Locating the biaxial strain in the (001) plane that yields a desired volume per atom for Th2SbN2 (I4/mmm)

We determine the biaxial strain in the (001) plane at which Th2SbN2 (I4/mmm) attains a volume per atom of 21.67 Å³ to within 0.04 Å³, using PBEsol in the unnamed plane-wave code. Only the settings -3, -2, -1 and 0 % are admissible for the calculations.

A first calculation at −2 % returns 21.43 Å³. −1 % is chosen next because the value is too low and stretching a crystal usually gives it more volume. This run gives 21.68 Å³.

This lies within the tolerance, and the search ends after two runs. Linear interpolation places exactly 21.67 Å³ at roughly −1.04 %.